# Tuning the density of SiGe (Pmm2) by biaxial strain in the (001) plane

Search over biaxial strain in the (001) plane for SiGe (Pmm2). Goal: density = 3.82 g/cm³ within 0.01 g/cm³. Runs: r2SCAN, GPAW. Runs are available only at -1.5, 0, +1.5 and +3 %.

Start at 0 %. Result: 3.90 g/cm³.

Value so far is too high. Since stretching a crystal usually lowers its density, the next setting is +3 %, which gives 3.75 g/cm³.

Estimate by straight line: +1.6 %. Next run at +1.5 %: 3.82 g/cm³.

This is within the tolerance around the target of 3.82 g/cm³, so the search ends here after three runs.